Using PBE in the unnamed plane-wave code, we calculate the electron affinity of 15 films that contain magnesium in sequence until one reaches 4.098 eV within 0.090 eV.

For each candidate, the band gap is known from earlier calculations and is listed below.

\begin{tabular}{lrrr}
\hline
candidate & crystal structure & film & band gap (eV) \\
\hline
MgSiO3(001) & C2/m & 22.2 Å & 2.698 \\
MgZnSe2(11-20) & R3m & 16.6 Å & 1.933 \\
ScAlMgO4(11-20) & R3m & 8.2 Å & 3.594 \\
MgZn3Se2S2(11-20) & P3m1 & 4.0 Å & 2.856 \\
MgO(001) & rock salt & 17.0 Å & 3.629 \\
MgZn2O3(010) & Cmc2\_1 & 17.0 Å & 1.615 \\
Mg3Zn2O5(010) & Immm & 4.3 Å & 2.270 \\
MgCdSe2(11-20) & R3m & 8.6 Å & 1.949 \\
Mg2Zn8Te5S5(11-20) & – & 8 Å, Te at the surface & 2.282 \\
Mg2ZnSi3N6(010) & Cm & 13.8 Å & 1.192 \\
MgZnO2(11-20) & P3m1 & 9.9 Å & 2.058 \\
Mg2TiSiO6(0001) & – & 9 Å, Si at the surface & 3.442 \\
MgZn3Cd2O6(100) & C2 & 5.1 Å & 1.324 \\
MgZn3O4(11-20) & P3m1 & 6.6 Å & 1.776 \\
Mg3ZnO4(11-20) & R-3m & 7.6 Å & 1.301 \\
\hline
\end{tabular}

The choice of the next candidate follows a trend seen in earlier results for films that contain magnesium: a larger band gap mostly accompanies a smaller electron affinity. For MgZn2O3(010), the first candidate, the electron affinity comes out as 4.603 eV. Too high: the next candidate needs a larger band gap. MgZnO2(11-20), at 2.058 eV, yields 3.667 eV. Linear estimation gives a band gap of about 1.854 eV for the target. Among the candidates left, MgZn3O4(11-20) lies nearest at 1.776 eV, and its result is 4.097 eV. With the target of 4.098 eV met, this crystal is the one sought, found after three runs.